We want the volume per atom of TaW (Cmmm) to come to 16.49 Å³, give or take 0.01 Å³, and we look for the strain along [001] under uniaxial stress that does this. Each run is a PBEsol calculation in CP2K. The available settings are -2.25, -1.5, -0.75 and 0 %, and no others can be used for a run.

Our first calculation is at 0 %. It gives 16.52 Å³.

At this point the value is too high. Recall that stretching a crystal usually gives it more volume. Following this, we move to -0.75 %, which gives 16.49 Å³.

This matches the target of 16.49 Å³ within the tolerance, so the search stops after two runs.